We sought, among 11 crystals that contain selenium, a crystal with a density of states near the Fermi level of 0.520 states/eV per atom to within 0.020 states/eV per atom. Candidates were calculated one after another with WC using GPAW. These calculations were performed on structures relaxed earlier with PBEsol.

Below, each candidate is listed together with its known mean atomic mass.

```
candidate   structure  mean atomic mass (u)
Ba2NiPtSe6      P-3m1                100.23
MgSnSe2         P-6m2                 75.24
MgCuSe2         P-6m2                 61.45
CdSnSe2        P4/mmm                 97.27
VAuSeO           Pmm2                 85.72
CrSe        NiAs type                 65.48
InSe             Pnma                 96.90
V2Se5          I4/mmm                 70.96
Fe3Se4           C2/m                 69.06
K2ZrWSe6       P4/mmm                 82.71
HfSnSe4          Cmmm                102.18
```

For crystals that contain selenium, earlier results indicate that the density of states near the Fermi level is mostly lower where the mean atomic mass is higher. The search made use of this relation.

1. We began with Fe3Se4, for which the density of states near the Fermi level is 0.860 states/eV per atom.
2. To lower the result, we selected a crystal with a higher mean atomic mass: InSe, at 96.90 u. Its calculation yields 0.263 states/eV per atom.
3. Fitting a straight line to the last two points, the target corresponds to a mean atomic mass near 84.92 u. VAuSeO, at 85.72 u, is the nearest candidate left and yields 0.591 states/eV per atom.

The search concluded without a match. On the basis of the results obtained and the rule that guided the selection, the desired crystal should have a mean atomic mass between 85.72 u and 96.90 u, but none of the untried candidates falls within this interval. The closest result was that of VAuSeO, at 0.591 states/eV per atom.